Calculations with PET-OMAD-S in UPET 0.3.1 are used to locate the strain along [110] under uniaxial stress at which Ge (diamond) has a density of 5.322 g/cm³, within 0.006 g/cm³. Calculations are available only at -3.6, -2.4, -1.2 and 0 %.

A first calculation at 0 % yields 5.289 g/cm³. So far the value is too low. It is known that stretching a crystal usually lowers its density. The next run accordingly used -2.4 % and obtained 5.362 g/cm³. A straight line through the last two runs reaches the target at about -1.1 %. The nearest available setting is -1.2 %, which gives 5.324 g/cm³. The value falls within the tolerance, which ends the search after three runs.